For BaSrTi2O6 (Fm-3m), the volume per atom depends on the biaxial strain in the (001) plane. The search seeks a volume per atom of 12.21 Å³, within 0.04 Å³. The calculations use MACE with MACE-MPA-0+D3(BJ). Runs can be made at -1.5, 0, +1.5 and +3 % only.

The first run, at 0 %, gives 12.46 Å³. So far the value was too high. The search moved to -1.5 % because stretching a crystal usually gives it more volume. This run gave 12.22 Å³. The value is within the tolerance of the target, so the search stopped.